At what biaxial strain in the (100) plane does the net spin moment per atom of Fe9NiPdPt (Amm2) reach 2.021 μB, to within 0.004 μB? This is answered with a series of PBEsol calculations in GPAW. Calculations can be carried out only at -4.5, -3, -1.5 and 0 %, so any answer is restricted to these settings.

The first run, at 0 %, gives 2.029 μB.

The first run used a setting at the end of the available range, and its result was too high. Only settings on one side therefore remain, and the next to try is -3 %, which gives 1.973 μB.

The target is enclosed by the results at -3 % and 0 %. An intermediate setting, -1.5 %, returns 2.008 μB.

Neither -1.5 % nor 0 % gives a result within the tolerance, although the target of 2.021 μB lies between their values and no setting exists between them. The best available is 0 % with 2.029 μB. By straight-line interpolation, the target would be reached at about -0.6 %.